Aim of this series: the share of Ag replaced by Li giving AlAgTe2 (P3m1) a band gap of 0.758 eV within 0.030 eV, found from runs with HSE06 in the unnamed plane-wave code. Runs were possible only at 0, 33.3, 66.7 and 100 %.

Started at 0 %. Result: 0.544 eV. The result of the first run, made at an end of the range of settings, was too low. That left only the settings on one side. 66.7 % was tried next and gave 0.994 eV. The last two results, joined by a straight line, put the target near 32 %. The next run was at 33.3 %, the closest available, and gave 0.769 eV. The result lay within the tolerance, so the search stopped there.